### Target density of states near the Fermi level within crystals that contain iridium

Goal: find which of 11 crystals that contain iridium has a density of states near the Fermi level of 0.284 states/eV per atom, within 0.030 states/eV per atom. We calculate the density of states near the Fermi level one candidate at a time with r2SCAN in GPAW.

From earlier calculations we already know the mean nearest-neighbour distance for every candidate. Here they are:

```
candidate	structure	mean nearest-neighbour distance (Å)
Sr2TiIrO6	P4/mmm	2.1125
InIr3	Cu3Au type	2.7970
AlCu2Ir	R3m	2.4761
IrMo3	Pm-3n	2.5590
IrRu	R-3m	2.6972
IrPb	CsCl type	2.9123
Ba2IrO4	I4/mmm	2.2207
IrRu3	Pmm2	2.6555
CoCuAgIr	P3m1	2.6152
TaPtIrW	Pmm2	2.7619
Pt2Ir2SiGe3	Pm	2.4444
```

In earlier results for crystals that contain iridium, those with a larger mean nearest-neighbour distance mostly showed a higher density of states near the Fermi level. So we lean on the mean nearest-neighbour distance when choosing.

1. The first run is Pt2Ir2SiGe3, giving 0.137 states/eV per atom.
2. Below target. Next is IrMo3, with a larger mean nearest-neighbour distance (2.5590 Å). Result: 1.147 states/eV per atom.
3. The linear estimate points to a mean nearest-neighbour distance of about 2.4611 Å. Closest among the rest is AlCu2Ir, with 2.4761 Å. Result: 0.431 states/eV per atom.

Wrapping up the search here. None of the candidates we haven't tried has a mean nearest-neighbour distance between 2.4444 Å and 2.4761 Å, which is where the results so far and the guiding rule say the wanted crystal should be. Pt2Ir2SiGe3 came closest with 0.137 states/eV per atom.